Among 9 crystals of space group Amm2, we look for one with a formation energy of -0.27 eV/atom, to within 0.04 eV/atom. Calculations use PET-MAD-S 1.6+D3(BJ) in UPET 0.3.1, one candidate per run.

Earlier calculations give the following values of volume per atom for the candidates:

```
candidate      volume per atom (Å³)
RbAgB2F8                       15.3
In4SbP3                        27.4
Al4AsP3                        20.8
AlB3N4                          7.0
Al2Ga2SbAs3                    24.0
Al2In2SbP3                     24.7
Mg4Te2SeS                      28.3
CdCu4HgSn2Te8                  29.8
AlGa2B3N6                      11.8
```

We choose candidates with one rule in mind: in earlier results for crystals of space group Amm2, those with a larger volume per atom mostly had a higher formation energy. The first candidate is CdCu4HgSn2Te8, with a formation energy of -0.21 eV/atom. The last value is too high. A smaller volume per atom points to In4SbP3, at 27.4 Å³, which gives -0.27 eV/atom. The value is within the tolerance, so the search ends with this crystal after two runs.